**Which of the films with (11-20) faces has the wanted surface energy**

Which of 9 films with (11-20) faces has a surface energy of 0.297 J/m², within 0.070 J/m²? We calculate the surface energy for one candidate at a time with PET-OMAD-S in UPET.

Earlier calculations give the mean nearest-neighbour distance of each candidate:

```
candidate,crystal structure,film,mean nearest-neighbour distance (Å)
SrSi2(11-20),CdI2 type,7.9 Å,2.68
MgZn2CdS4(11-20),P3m1,9.8 Å,2.33
Cd2Pb3Te2S3(11-20),R3m,8.4 Å,2.70
AlInP2(11-20),R3m,8.0 Å,2.39
Nb4C3(11-20),R-3m,4.7 Å,2.08
ZnCdTe2(11-20),R3m,4.5 Å,2.62
CsCd4P3(11-20),R-3m,6.5 Å,2.68
Y2ScAlN4(11-20),R3m,6.5 Å,2.06
Si3GeSnC3(11-20),P3m1,5.1 Å,1.93
```

Earlier results on films with (11-20) faces show mean nearest-neighbour distance and surface energy moving in opposite directions in most cases. So a larger mean nearest-neighbour distance points to a lower surface energy.

Starting with Nb4C3(11-20), we obtain 3.171 J/m². That is too high. So we take a crystal with a larger mean nearest-neighbour distance: Cd2Pb3Te2S3(11-20), at 2.70 Å. It gives 0.264 J/m². This is the crystal we looked for.